Target: a volume per atom of 5.508 Å³ for C (diamond), within 0.006 Å³. Setting varied: strain along [001] under uniaxial stress. Method: PBEsol in ABINIT 10.8.3. Only the settings -3, -2, -1 and 0 % can be used here, so any value in between has to be judged from these runs.

We start at 0 %. This gives 5.633 Å³. The current value is too high, and stretching a crystal usually gives it more volume. This points to -1 % as the next setting. The run gives 5.590 Å³. A linear estimate from the last two runs puts the target near -2.9 %. We run at -3 %, the closest available setting, and get 5.508 Å³. This falls inside the tolerance, so no further runs are needed. In total the search took three runs.

All of the runs discussed so far are summarised below, in the order in which they were performed.

| strain (%) | volume per atom (Å³) |
|---|---|
| 0 | 5.633 |
| -1 | 5.590 |
| -3 | 5.508 |